Task: find the strain along [111] under uniaxial stress at which BaTiO3 (cubic perovskite) has a density of 6.202 g/cm³, within 0.010 g/cm³. The runs use PET-OMAD-S in UPET. We can run the calculation at -3, -1.5, 0, +1.5 and +3 % only.

First run: +3 %. Result: 6.060 g/cm³. The value so far is too low. We know that stretching a crystal usually lowers its density. So the next setting is 0 %. It gives 6.168 g/cm³.

From the last two runs, a straight line puts the target at about -0.9 %. The nearest setting is -1.5 %. There we get 6.222 g/cm³. No setting meets the target. The settings -1.5 % and 0 % are neighbours, and 6.202 g/cm³ lies between their results. Neither is close enough. The nearest is -1.5 %, which gives 6.222 g/cm³. Linear interpolation puts the target at about -0.9 %.